## Identification of a crystal with a target bulk modulus among crystals of space group R3

Which of 10 crystals of space group R3 has a bulk modulus of 50 GPa, within 5 GPa, was determined by calculating the bulk modulus of the candidates one by one with PBEsol in the unnamed plane-wave code. The mean nearest-neighbour distance of each candidate, as known from earlier calculations, is listed in the following table.

```
candidate,mean nearest-neighbour distance (Å)
Ru4Si3C,2.191
ScAlBi2O6,2.032
LaScFeBiO6,2.071
CaMgSn2O6,2.076
ScGaO3,1.977
Mg6Se5S,2.520
Mg2SiSnO6,1.881
SrAl3Ge3Pb2H3,2.110
Si13Ge,2.354
Mg2TiSnO6,1.972
```

Among crystals of space group R3, a larger mean nearest-neighbour distance has been found in earlier results to go mostly with a lower bulk modulus, and the selection was guided accordingly.

For Si13Ge, the first candidate, the bulk modulus was calculated as 92 GPa. As the value was too high, Mg6Se5S was taken next because of its larger mean nearest-neighbour distance of 2.520 Å. A value of 49 GPa was obtained. This crystal is therefore the one that was sought, and the search was ended.